At which shear strain between [010] and [001] does the band gap of Ge3TeSeS (Cm) reach 1.193 eV, within 0.020 eV? Calculations with PBE0@PBE in GPAW answer this. The crystal structures were relaxed beforehand with PBE, a different method from the one used for these values. Calculations are available only at the following settings: 0, +2.25, +4.5 and +6.75 %.

At +2.25 %, the first calculation gives 1.344 eV. This lies above the target. To learn which way the value moves, we add a run at +4.5 %, and it gives 1.194 eV. This is within the tolerance of the target, so the search ends here.